To find which of 11 crystals that contain scandium has an effective hole mass of 0.41 mₑ within 0.06 mₑ, calculations with AM05 in VASP were carried out candidate by candidate. The crystal structures had previously been relaxed with PBEsol. The minimum direct gap of each candidate, as known from earlier calculations, is listed in the following table.

| candidate | minimum direct gap (eV) |
|---|---|
| Sc4InN5 (I4/m) | 1.4 |
| ScAlGa4In2Se12 (P1) | 0.9 |
| LuScSi2O7 (C2) | 4.9 |
| KScSn2O6 (P4/mmm) | 2.4 |
| ScZnInO4 (R3m) | 1.9 |
| ScAl2GaN4 (P3m1) | 3.0 |
| ScZnAlO4 (R3m) | 2.6 |
| ScAl2GaO6 (R3) | 4.8 |
| ScAlO3 (R3c) | 4.8 |
| YSc2InN4 (P2/m) | 0.7 |
| ScAl2N3 (P3m1) | 3.0 |

In the search, use was made of the tendency, seen in earlier results for crystals that contain scandium, of a larger minimum direct gap to go mostly with a larger effective hole mass.

The search was begun with ScAl2GaO6, for which 1.63 mₑ was obtained. This result is too high, so a candidate with a smaller minimum direct gap was taken next: ScZnInO4, with a minimum direct gap of 1.9 eV. It gave 1.92 mₑ. The calculation for ScZnInO4 contradicted the rule of thumb by moving away from the target. Other factors besides the minimum direct gap are therefore involved, and the search was continued. A crystal with a smaller minimum direct gap was needed after this high value, and YSc2InN4, at 0.7 eV, was calculated, giving 0.40 mₑ. This crystal is thus the one that was looked for, and no further candidates were calculated.